Task: find the share of Co replaced by Mn at which the lattice parameter b of CoB (Pnma) reaches 2.9912 Å, within 0.0020 Å. Calculations use PBEsol in the unnamed plane-wave code. The available settings are limited to 0, 25, 50, 75 and 100 %, and no runs are possible in between.

A first run at 0 % gives a value of 3.0507 Å. With 25 %, the next run gives 3.0202 Å. This follows from the first run, which used the outermost setting and returned a value that was too high, so only one side of the range was left to search. A straight line through the last two runs reaches the target at about 49 %. The nearest available setting, 50 %, gives 2.9977 Å. The change was in the right direction but too small, so 75 % is run next and gives 2.9915 Å. The search ends here, since the result is close enough to the target. Total: four runs.

The runs described above are listed below in the order in which they were carried out.

```
share replaced (%)   b (Å)
0                   3.0507
25                  3.0202
50                  2.9977
75                  2.9915
```